## A target band gap among crystals that contain indium

Which of the 11 crystals that contain indium has a band gap of 1.939 eV, within 0.080 eV, is found by calculating candidates in turn with r2SCAN in VASP. For each candidate, the mean nearest-neighbour distance is already available from previous calculations:

```
candidate     structure  mean nearest-neighbour distance (Å)
Sc3Ga2InN6         C2/c                                2.178
LiIn               R-3m                                3.033
Al5In3As8          P3m1                                2.497
Al3InN4          I4/mmm                                2.040
Al5InP6            C222                                2.384
Sc2Hf2InN5         R-3m                                2.260
In2NiAgAu          P3m1                                2.684
Al3InAsP3          Pmm2                                2.410
GaIn6As6N           R3m                                2.519
In3Te2S           P-3m1                                2.966
Al2In2SbAs2P       Cmmm                                2.714
```

Among crystals that contain indium, a larger mean nearest-neighbour distance has mostly gone with a smaller band gap in earlier results. The search uses this as a guide.

First candidate: Al5In3As8, with 1.098 eV. The last result is too low, so the next candidate has a smaller mean nearest-neighbour distance: Sc2Hf2InN5, with 2.260 Å. It gives 0.416 eV. For Sc2Hf2InN5, the value moved away from the target. This shows that the mean nearest-neighbour distance is not the only factor. We continue. Since the value is below the target, we move to a smaller mean nearest-neighbour distance and take Al3InN4, whose mean nearest-neighbour distance is 2.040 Å. The result is 3.031 eV. Linear estimate: mean nearest-neighbour distance about 2.132 Å. Nearest remaining candidate: Sc3Ga2InN6, 2.178 Å. Result: 2.010 eV. The result is within the tolerance, so this is the crystal that was looked for.